Finding a crystal with a wanted density among crystals with the fluorite structure that contain oxygen

Which of these 9 crystals with the fluorite structure that contain oxygen reaches a density of 5.9 g/cm³, to within 0.2 g/cm³? To find out, we run SevenNet-0 calculations in SevenNet, one crystal after another. We already have the mean atomic mass of all candidates. Here it is:

| candidate | mean atomic mass (u) |
|---|---|
| HfO2 | 70.2 |
| CeO2 | 57.4 |
| SiO2 | 20.0 |
| SbO2 | 51.3 |
| ZrO2 | 41.1 |
| TiO2 | 26.6 |
| IrO2 | 74.7 |
| SnO2 | 50.2 |
| GeO2 | 34.9 |

In earlier results for crystals with the fluorite structure that contain oxygen, the density was mostly higher where the mean atomic mass was higher. We use that to pick the next candidate.

First up is CeO2. The calculation gives a density of 7.0 g/cm³. The result is above the target. Next is SnO2, whose mean atomic mass is lower at 50.2 u, and it comes out at 7.3 g/cm³. The rule of thumb did not hold for SnO2, whose result moved away from the target. So mean atomic mass alone does not decide it. We need to come down, so we try ZrO2, whose mean atomic mass of 41.1 u is lower. The calculation gives 6.0 g/cm³. This is the crystal we were looking for, and the search ends here.